# Which pressure brings FeS2 (Pnnm) to the desired mean nearest-neighbour distance

The question was at which pressure the mean nearest-neighbour distance of FeS2 (Pnnm) comes to 2.153 Å, within 0.003 Å. I answered it by calculations with PET-OMAD-S in UPET 0.3.1. The calculations can only be carried out at 0, 5, 10 and 15 GPa, so the answer is limited to these settings.

The calculation at 0 GPa, the first of the series, gave 2.193 Å. It is known that pressure usually brings the atoms closer together. As the value was too high, the next run used 5 GPa, and the result was 2.171 Å. Drawing a straight line through the last two results, one arrives at about 9.1 GPa. The closest setting available is 10 GPa, and it gave 2.152 Å. As this is within the tolerance, no further runs were needed. The search took three runs in total.